To find a crystal among 10 crystals that contain indium with a shear modulus of 32.91 GPa (within 2.00 GPa), candidates were calculated one after another at the PET-OMAD-S level using UPET. The formation energy of each candidate is known from earlier calculations and is listed in the following table.

```
candidate	structure	formation energy (eV/atom)
AlIn5Sb4As2	Pm	-0.11
AlIn5Sb4AsN	Pm	0.01
AlGa4InN6	P3	-0.65
AlIn4P5	R3m	-0.26
Lu3In2Pt3Sn	Amm2	-1.00
In4Sb3P	Pmm2	-0.08
AlGa2In2N5	I-4m2	-0.50
In7BAs8	Pmm2	-0.07
AlIn4As3P2	C2	-0.25
Ga3InTl2P6	P-4m2	-0.13
```

Among crystals that contain indium, a higher formation energy has mostly gone with a lower shear modulus in earlier results, and the choice of candidates is guided by this.

Calculated first, In7BAs8 has a shear modulus of 25.09 GPa.

Since the result falls short of the target, we moved to a lower formation energy and calculated Ga3InTl2P6 (-0.13 eV/atom), obtaining 31.62 GPa.

The target of 32.91 GPa is met by Ga3InTl2P6, with 31.62 GPa, after two runs.